In this example we ask at which biaxial strain in the (001) plane the in-plane stress of Al2GaIn3Sb6 (P-4m2) reaches -0.65 GPa, within 0.10 GPa. We answer the question with calculations using PBEsol in GPAW 26.7.0. It should be kept in mind that runs are possible at -2, -1, +1 and +2 % and at no other settings.

At +2 %, the calculated value is 1.30 GPa.

Our result is too high, and we use what is known to decide the next step. As more stretching needs more tensile stress, the appropriate setting is -1 %. With it we obtain -0.72 GPa.

Since this value is close enough to the target of -0.65 GPa, the search is complete. It took two runs.